# Finding the pressure at which HfTa3O8 (R-3) has a desired density

The aim was to find the pressure at which HfTa3O8 (R-3) attained a density of 10.822 g/cm³ within 0.009 g/cm³. Calculations were performed with PBE in CP2K. Only the settings 0, 1.5, 3 and 4.5 GPa were available for the calculations.

At 4.5 GPa, the initial run resulted in 10.939 g/cm³. It is known that pressure raises the density. As the current value was too high, 1.5 GPa was tried next and yielded 10.818 g/cm³. With this value within the tolerance, the search ended. Exactly 10.822 g/cm³ would be reached at about 1.60 GPa, as estimated by interpolation between the runs.